We search for the biaxial strain in the (010) plane that sets the strain normal to the plane of AlGaAsP (Pmm2) to −1.16 % within 0.10 %. Each run uses r2SCAN+rVV10 in the unnamed plane-wave code. Calculations are available only at -2.4, -1.2, +1.2 and +2.4 %.

The initial setting is −1.2 %. It yields 0.72 %. The current result is too high. It is known that a crystal that is stretched in a plane usually gets thinner across it. This points to +2.4 %, which yields −1.20 %. With this result inside the tolerance, the search stops. The exact value −1.16 % corresponds to roughly +2.32 %, by interpolation between the runs.